### Tuning the mean nearest-neighbour distance of BPC2 (P222_1) through the strain along [100] under uniaxial stress

In this example we search for a value of the strain along [100] under uniaxial stress. At that value, the mean nearest-neighbour distance of BPC2 (P222_1) should be 1.7050 Å, give or take 0.0009 Å. We use PBE in GPAW for every run. Keep in mind that only a few settings are available. They are -3.6, -2.4, -1.2 and 0 %.

At -1.2 %, the first calculation yields 1.7068 Å. The current value is too high. Here the physics helps, since stretching a crystal usually moves its atoms apart. The next setting is therefore -3.6 %. It gives 1.6985 Å. Runs at -3.6 % and -1.2 % enclose the target. The next setting, -2.4 %, sits between them. It yields 1.7025 Å. The settings -2.4 % and -1.2 % are neighbours. The target of 1.7050 Å lies between their results. Neither result is within the tolerance, though. The closer one is -1.2 %, with 1.7068 Å. A straight line between the two results reaches the target at about -1.7 %.

Let us gather all the runs in one place. The table below shows them in the order they were made.

```
strain (%)  mean nearest-neighbour distance (Å)
-1.2                                     1.7068
-3.6                                     1.6985
-2.4                                     1.7025
```